**Setting the band gap of NaF (rock salt) by variation of biaxial strain in the (001) plane**

Using r2SCAN in Quantum ESPRESSO, runs on NaF (rock salt) are made at several values of biaxial strain in the (001) plane until the band gap comes to 7.594 eV, within 0.020 eV. It should be recorded that runs were possible at -2, -1, 0, +1 and +2 % and at no other settings.

The initial run at +1 % returned 7.321 eV. The value falls short of the target, and one run alone does not indicate the direction. A second run at 0 % gave 7.418 eV. The last two results, joined by a straight line, indicate roughly −1.8 %. At −2 %, the closest setting, the result was 7.607 eV. The target is thus met within the tolerance, and the search concludes.